The aim is the strain along [001] under uniaxial stress giving BaSrZrTiO6 (Pmm2) a volume per atom of 13.439 Å³, within 0.010 Å³, found by vdW-DF-C09 calculations in SIESTA. Results are available solely for -1.5, -0.75, 0, +0.75 and +1.5 %.

At 0 % the result is 13.373 Å³. With the current value too low, the search moves to +1.5 %, because stretching a crystal usually gives it more volume. This setting gives 13.493 Å³.

By a straight line through the two latest runs, the target lies at about +0.83 %, so +0.75 % is next, giving 13.433 Å³. The result matches the target of 13.439 Å³ within the tolerance, so the search ends after three runs.